A search among films that contain selenium for a chosen ionisation energy

Calculations in VASP 6.6.1 with rSCAN give the ionisation energy of one candidate at a time. The search covers 10 films that contain selenium. The target is 3.48 eV, within 0.04 eV. Each crystal structure was first relaxed with r2SCAN, then used in these calculations.

From earlier calculations, we already have the band gap for each candidate:

| candidate | crystal structure | film | band gap (eV) |
|---|---|---|---|
| MgSe(110) | zinc blende | 6.3 Å | 3.083 |
| BeCd4Te3Se2(010) | Cm | 8.7 Å | 1.972 |
| KHgSe(001) | C2/m | 14.5 Å | 1.054 |
| ZnCu2GeSe2S2(110) | Pmn2_1 | 10.0 Å | 1.262 |
| Sc2Ge2Te4Se(010) | Cm | 11.5 Å | 1.322 |
| Mg3Se2S(11-20) | P3m1 | 6.2 Å | 3.189 |
| Mg5Te3Se2(100) | C2/m | 9.2 Å | 2.039 |
| Zn3TeSeS(100) | Imm2 | 8.1 Å | 1.976 |
| BeSe(110) | zinc blende | 14.6 Å | 2.855 |
| CdPbSe2(10-10) | P6_3mc | 11.0 Å | 1.662 |

A rule from earlier results applies to films that contain selenium. Those with a larger band gap mostly have a higher ionisation energy. So the band gap guides the choice.

We start with BeCd4Te3Se2(010). The result is 5.83 eV.

That is too high. So a crystal with a smaller band gap comes next: KHgSe(001), whose band gap is 1.054 eV. It gives 3.50 eV.

It meets the tolerance. This crystal is the answer, found after two runs.